Finding the pressure that gives KI (rock salt) a chosen density

At what pressure does the density of KI (rock salt) come to 3.86 g/cm³, within 0.04 g/cm³? I answered this with r2SCAN calculations in GPAW. In practice, runs were possible at the following settings and no others: 0, 1.5, 3 and 4.5 GPa.

The search began with a run at 0 GPa, giving 3.12 g/cm³. It is known that pressure raises the density. As the result up to this point was too low, this pointed towards 3 GPa, which gave 3.65 g/cm³. A linear estimate from the last two runs puts the target at roughly 4.2 GPa, so the next run was at 4.5 GPa, the closest setting available. It gives 3.84 g/cm³. This is within the tolerance, so the search ended here.